At which biaxial strain in the plane normal to [111] does the volume per atom of Pd (fcc) reach 14.95 Å³ within 0.01 Å³? Determined by calculations with r2SCAN in the unnamed plane-wave code. Only the settings -1.67, -1.25, -0.83, -0.42 and 0 % are available for runs.

Run 1 at -1.67 %: 14.69 Å³.

As stretching a crystal usually gives it more volume, a value that is too low points to -0.83 %. That run gives 14.82 Å³.

A straight line through the last two results points to about +0.01 %. The nearest setting, 0 %, gives 14.95 Å³.

The search is complete after three runs, as this result lies within tolerance.

The table lists every run in the order performed.

```
strain (%)	volume per atom (Å³)
-1.67	14.69
-0.83	14.82
0	14.95
```